### Screening crystals of space group I4/mmm that contain lead for a target volume per atom

The question addressed here is which of 15 crystals of space group I4/mmm that contain lead has a volume per atom of 26.62 Å³, within 0.60 Å³. The volume per atom is calculated with PBEsol in VASP, one candidate at a time.

The known mean atomic masses of the candidates are listed in the table below.

| candidate | mean atomic mass (u) |
|---|---|
| FePb2N2 | 99.65 |
| TaNbAl2Pb4O12 | 67.43 |
| Ge4PbS5 | 65.80 |
| Sn4PbS5 | 84.23 |
| Ti2Pb3O7 | 69.11 |
| Zn4PbSe5 | 86.36 |
| ZnPb2N2 | 101.56 |
| CdPb3Se2S2 | 119.51 |
| Hf2Pb3O7 | 90.88 |
| AgPb3 | 182.37 |
| ZnPb4Se5 | 128.90 |
| Pb4As2O | 142.09 |
| Zr2Pb3O7 | 76.34 |
| CdPb2H6 | 59.21 |
| Sn2Pb3O7 | 80.92 |

Earlier results for crystals of space group I4/mmm that contain lead show that those with a higher mean atomic mass mostly have a larger volume per atom. This guides the choice of candidates.

Starting with Ti2Pb3O7, the calculation gives a volume per atom of 13.12 Å³.

The result lies below the target. Moving to a higher mean atomic mass, the next candidate is ZnPb4Se5, at 128.90 u, and it gives 26.87 Å³.

The result matches the target of 26.62 Å³, so this is the crystal that was looked for.